**A chosen transverse speed of sound sought among crystals that contain lead**

For 12 crystals that contain lead, the aim was to find one with a transverse speed of sound of 1.535 km/s, within 0.050 km/s. The transverse speed of sound was obtained one candidate at a time, with MACE-MPA-0 in MACE.

The volume per atom of each candidate is known from earlier calculations and is listed below.

| candidate | volume per atom (Å³) |
|---|---|
| SnPb5Te6 (C2/m) | 34.97 |
| Pb8Te6SeS (P-1) | 33.67 |
| Ge7Pb (P3m1) | 25.48 |
| Sn4PbSe5 (I4/mmm) | 28.17 |
| Ba2PbBiO6 (C2/m) | 16.82 |
| Ti3Co3Si2Pb (P-62m) | 14.81 |
| HfNbPb2O6 (P4/mmm) | 14.14 |
| SrGe2PbO6 (Fm-3m) | 11.77 |
| LaPbBi2 (P4/mmm) | 31.60 |
| SnPb5Se2S4 (Cmmm) | 27.89 |
| SiGe2Pb (Pmm2) | 26.51 |
| CsPbBr3 (cubic perovskite) | 43.48 |

Among crystals that contain lead, earlier results indicate that the transverse speed of sound is mostly lower where the volume per atom is larger. This served as a guide in the search.

For Ge7Pb, the first candidate, the transverse speed of sound came out as 2.237 km/s. The result exceeded the target, and SnPb5Te6, whose volume per atom was 34.97 Å³, was chosen for its larger volume per atom. It gave 1.637 km/s. Too high a result was obtained, and the next candidate, CsPbBr3, was picked for its larger volume per atom of 43.48 Å³. Its result is 1.341 km/s. The search has been stopped without a match. From the results so far and the rule that guided the search, the wanted crystal should have a volume per atom between 34.97 Å³ and 43.48 Å³, but none of the untried candidates falls in that range. The closest result was that of SnPb5Te6, with 1.637 km/s.